At which share of Pt replaced by Pd does the lattice parameter b of AgAu2Pt3 (Amm2) reach 2.772 Å, within 0.001 Å? We answer this with PBEsol calculations in the unnamed plane-wave code. The accessible settings are restricted to 0, 33.3, 66.7 and 100 %.

A first calculation at 33.3 % returns 2.776 Å.

The value is too high. To learn which way to move, a second run at 66.7 % is made, giving 2.780 Å.

The last step went the wrong way, so 0 %, on the other side, is next. It gives 2.772 Å.

No further adjustment is required, as this result meets the tolerance.

The complete sequence of runs is given in the table below.

```
share replaced (%)  b (Å)
33.3                2.776
66.7                2.780
0                   2.772
```